At which strain along [100] under uniaxial stress does the mean nearest-neighbour distance of Ba3ZrTi2O9 (Cmmm) come to 2.1748 Å, within 0.0005 Å? Runs with PBE in VASP were made to find out. Runs were possible only at the following settings: -1.6, -0.8, 0, +0.8 and +1.6 %.

The run at 0 % came first and gave 2.1774 Å. The result up to this point was too high, and stretching a crystal usually moves its atoms apart. The search therefore went on with −1.6 %, which gave 2.1719 Å. A linear estimate from the last two runs put the target at about −0.76 %. The run was made at −0.8 %, the nearest available, and gave 2.1746 Å. With this the target was reached within the tolerance. The search took three runs in total.